# Finding the biaxial strain in the (010) plane that gives Si3Ge3N8 (Cc) the wanted volume per atom

The goal is a volume per atom of 11.587 Å³ for Si3Ge3N8 (Cc), with a tolerance of 0.020 Å³, and the setting we vary is the biaxial strain in the (010) plane. Each run is a PET-OMAD-S+D3(BJ) calculation in UPET 0.3.1. Runs exist for 0, +1, +2 and +3 %. Those are the only settings we can pick from.

The first run, at 0 %, gives 11.301 Å³. The current value is too low. It is known that stretching a crystal usually gives it more volume. Following that, the next setting is +2 %, with a result of 11.585 Å³. That is within the tolerance, so the search ends here, after two runs.